Search over thickness of a film with (110) faces for a chosen ionisation energy of MgSiN2 (I-42d)

Target for MgSiN2 (I-42d): an ionisation energy of 6.24 eV, within 0.01 eV. I vary the thickness of a film with (110) faces and calculate each setting with HSE06@PBE in GPAW. Structure relaxation was done earlier, with PBE. My calculations are restricted to 4.9, 6.5, 8.2 and 9.8 Å, so the answer has to come from those runs.

The first setting I try is 8.2 Å. Result: 6.22 eV. Too low. With a single run I cannot tell the direction, so I make a second run at 4.9 Å, which gives 5.92 eV.

Moving this way makes it worse, so the next run is at 9.8 Å instead. Result: 6.24 eV. That is within the tolerance, so I stop here after three runs.